**Share of Ga replaced by Y required for a given mean nearest-neighbour distance of Sc3Ga2N5 (I4/mmm)**

Calculations with PET-MAD-S 1.6 in UPET are used to find the share of Ga replaced by Y that brings the mean nearest-neighbour distance of Sc3Ga2N5 (I4/mmm) to 2.1796 Å within 0.0040 Å. Only the following settings can be evaluated: 0, 25, 50, 75 and 100 %.

A first calculation at 100 % yields 2.2432 Å. The first run used the setting at one end of the available range, and its result was too high. Only settings on one side therefore remain, and the next run uses 75 %. It gives 2.1927 Å. As the last step was in the right direction but too small, the setting is advanced to 50 %. The result is 2.1821 Å. This is within the tolerance of the target, and the search ends.